# Target transverse speed of sound search across crystals that contain cadmium

Goal: find which of 11 crystals that contain cadmium has a transverse speed of sound of 3.0 km/s, within 0.1 km/s. We calculate the transverse speed of sound one candidate at a time with PET-OMAD-S in UPET.

The mean nearest-neighbour distances of the candidates come from earlier calculations and are listed below.

```
candidate                mean nearest-neighbour distance (Å)
CdSnPbSe3 (P3m1)                                      2.9096
Zn3CdTeSe3 (R3m)                                      2.5018
ZnCd3TeSe3 (P3m1)                                     2.5871
ZnCd3P8 (C222)                                        2.3165
Zn4Cd2Hg2P4BrCl3 (Fmm2)                               2.3975
Cd2Ag4GeSnS8 (Pm)                                     2.3910
Cd7Pt3 (Im-3m)                                        2.7489
MgCdHgS3 (P3m1)                                       2.4879
Cd3Pd2 (P-3m1)                                        2.7203
Al2CdSe4 (spinel)                                     2.5704
Zn3CdO4 (Pm-3m)                                       2.2030
```

Earlier results for crystals that contain cadmium show that those with a larger mean nearest-neighbour distance mostly have a lower transverse speed of sound. This guides the choice of candidates.

Cd2Ag4GeSnS8 goes first, with a transverse speed of sound of 1.8 km/s.

The result lies below the target. Next is Zn3CdO4, whose mean nearest-neighbour distance is smaller (2.2030 Å), and it yields 3.0 km/s.

This crystal fits 3.0 km/s, so the search closes after two runs.